Which of the crystals that contain gallium reaches the wanted Debye temperature

Target: a Debye temperature of 675 K ± 20 K, among 11 crystals that contain gallium. Each Debye temperature is calculated individually with PET-OMAD-S+D3(BJ) in UPET. The candidates and their known mean atomic masses are listed here.

```
candidate,structure,mean atomic mass (u)
AlGa2N3,I-4m2,34.74
Ga5As3P2,Imm2,63.53
YSc2GaN4,Cmmm,38.07
Ga3AlN4,P3m1,36.52
Y2ScGaN4,R3m,43.56
Ga5SbAs4,Cm,77.01
Sc2GaIn2N5,R3m,45.93
Al2GaInSb4,P1,90.69
Sc2Ga3InN6,P-3m1,41.50
Al2GaSb2As,I-4m2,73.69
GaAlSb2,I-42d,85.06
```

The choice of candidate follows a trend seen in earlier results for crystals that contain gallium: a higher mean atomic mass mostly comes with a lower Debye temperature.

Starting with Sc2Ga3InN6, we obtain a Debye temperature of 625 K. Too low. The next candidate, AlGa2N3, has a lower mean atomic mass of 34.74 u and gives 662 K. It is the crystal that was looked for, found after two runs.